## Finding the strain along [0001] under uniaxial stress that gives Al3Sb2As (P3m1) a chosen band gap

For Al3Sb2As (P3m1), we look for the strain along [0001] under uniaxial stress at which the band gap comes to 0.414 eV, within 0.003 eV. Each run is a calculation with PBEsol in VASP 6.6.1. Calculations are available only at the following settings: -3, -1.5, 0, +1.5 and +3 %.

Our starting point is -1.5 %, which gives 0.406 eV. The value is too low. Since one run cannot tell us in which direction to move, we try a second setting, -3 %, and obtain 0.413 eV. This is within the tolerance of the target, so the search ends here.